### Candidate search for a given isotopically pure lattice thermal conductivity at 300 K among crystals of space group I-4 that contain nitrogen

Search among 10 crystals of space group I-4 that contain nitrogen for an isotopically pure lattice thermal conductivity at 300 K of 34 W/(m K), within 2 W/(m K). Method: PBEsol in VASP, one candidate per run.

Earlier calculations give the following values of transverse speed of sound for the candidates.

| candidate | transverse speed of sound (km/s) |
|---|---|
| Sc2AlGaN4 | 3.734 |
| ScAl2InN4 | 3.965 |
| AlNO4 | 3.192 |
| ScAl2GaN4 | 4.398 |
| GaInB2N4 | 4.960 |
| BNO4 | 5.652 |
| Al2GaBN4 | 5.853 |
| MgGa2GeN4 | 4.234 |
| MgAl2GeN4 | 5.112 |
| YAl2InN4 | 3.419 |

For crystals of space group I-4 that contain nitrogen, earlier results indicate that transverse speeds of sound and isotopically pure lattice thermal conductivities at 300 K mostly rise together. Candidates are chosen accordingly.

The first candidate is BNO4, with an isotopically pure lattice thermal conductivity at 300 K of 72 W/(m K).

A candidate with a lower transverse speed of sound should bring the value down. The next one is MgGa2GeN4, whose transverse speed of sound is 4.234 km/s, and it gives 82 W/(m K).

Against the rule of thumb, MgGa2GeN4 lies further from the target. So transverse speed of sound does not decide alone. The search goes on. A candidate with a lower transverse speed of sound should bring the value down. The next one is YAl2InN4, whose transverse speed of sound is 3.419 km/s, and it gives 21 W/(m K).

A straight line through the last two results puts the target at a transverse speed of sound of about 3.593 km/s. Nearest among those left: Sc2AlGaN4 (3.734 km/s), giving 34 W/(m K).

With a target of 34 W/(m K), this crystal meets the criterion, and no further crystals are needed.